Finding a target band gap among crystals that contain cadmium

Which of 11 crystals that contain cadmium has a band gap of 0.31 eV, within 0.07 eV? The band gap is calculated for one candidate at a time with PBE in VASP.

The table lists the formation energy of every candidate, taken from earlier calculations.

| candidate | formation energy (eV/atom) |
|---|---|
| MgCd2Sn3O6 (P3m1) | −1.17 |
| ZnCdC2S6 (R-3) | 0.02 |
| Zn5CdO6 (P31m) | −1.36 |
| ZnCd2TeSeS (Pmm2) | −0.56 |
| Cd2PbF6 (I4/mmm) | −2.24 |
| CdSn4Se4S (Imm2) | −0.44 |
| MgCd2O3 (Cmc2_1) | −1.55 |
| Zn5CdO6 (P-4m2) | −1.35 |
| MgIn4CdS8 (F-43m) | −0.70 |
| CdHgS2 (P4/mmm) | −0.22 |
| Mg4CdO5 (Cm) | −2.30 |

The choice follows a trend seen in earlier results for crystals that contain cadmium: where the formation energy is higher, the band gap is mostly smaller. For MgCd2Sn3O6, the first candidate, the band gap comes out as 0.00 eV. Since the value is below the target, a candidate with a lower formation energy follows: Zn5CdO6 (P31m), at −1.36 eV/atom. Result: 0.45 eV. Joining the last two results by a straight line, the target corresponds to a formation energy near −1.30 eV/atom. Next is Zn5CdO6 (P-4m2), at −1.35 eV/atom, giving 0.34 eV. It matches the target of 0.31 eV. Search complete after three runs.